## Finding the biaxial strain in the (0001) plane that gives SiC4 (R3m) the wanted minimum direct gap

The question is at which biaxial strain in the (0001) plane the minimum direct gap of SiC4 (R3m) reaches 2.410 eV, within 0.050 eV. I answer it with GFN1-xTB calculations in tblite 0.8.0. I can run the calculation at -2, -1, 0, +1 and +2 % and at no other setting.

The first run, at 0 %, gives 2.194 eV.

The value is below the target. With only one point I cannot tell which way to move, so I ran a second calculation at +1 %, which gives 2.394 eV.

The result is within tolerance of the target, so no further runs are needed. Total: two runs.